At which biaxial strain in the (0001) plane does the minimum direct gap of BN (P-6m2) come to 7.771 eV, within 0.030 eV? To answer this, GLLB-SC calculations are run in GPAW 26.7.0 at several settings. Before these calculations, the structures had been relaxed with a different method, rev-vdW-DF2. No run can be made at settings other than -3, -1.5, 0, +1.5 and +3 %.

At 0 %, the first calculation gives 7.544 eV. The result lies below the target. With only one run, the direction is not yet known, so the next run is placed at +3 %. It gives 7.285 eV.

A straight line through the last two runs reaches the target at about −2.6 %. The nearest available setting is −3 %, which gives 7.792 eV. The search is complete after three runs, because this value is within the tolerance.

For reference, the following table gives each run in sequence, as it was performed.

| strain (%) | minimum direct gap (eV) |
|---|---|
| 0 | 7.544 |
| 3 | 7.285 |
| −3 | 7.792 |